The aim is to find the strain along [010] under uniaxial stress that brings the uniaxial stress of WMoC2 (Pmm2) to 8.167 GPa, within a tolerance of 0.900 GPa. The calculations are carried out with PBE in VASP. No settings other than -1.6, -0.8, +0.8 and +1.6 % could be computed in this series.

At -1.6 %, the result was -9.764 GPa. Given that more stretching needs more tensile stress, a value that is too low indicates on which side the next setting should lie. Accordingly, +0.8 % was chosen and gave 4.148 GPa. A straight line through the last two runs reaches the target at about +1.49 %. The nearest available setting, +1.6 %, gave 8.248 GPa. This result falls within the accepted tolerance around the target of 8.167 GPa. No further setting was tested.